At which biaxial strain in the (001) plane does the in-plane stress of CoNiGe2 (Pmn2_1) come to 4.2 GPa, within 0.5 GPa? Calculations with PBE in VASP 6.6.1 answer this. Runs are available only at the following settings: -2, -1, +1 and +2 %.

The first run, at -2 %, gives -5.0 GPa. More stretching needs more tensile stress. With the value too low, this points to -1 % as the next setting. Result: -2.4 GPa. By a linear estimate, the target lies at about +1.5 %. Running at the nearest available setting, +2 %, gives 4.3 GPa. The target of 4.2 GPa is met within tolerance, and the search stops here.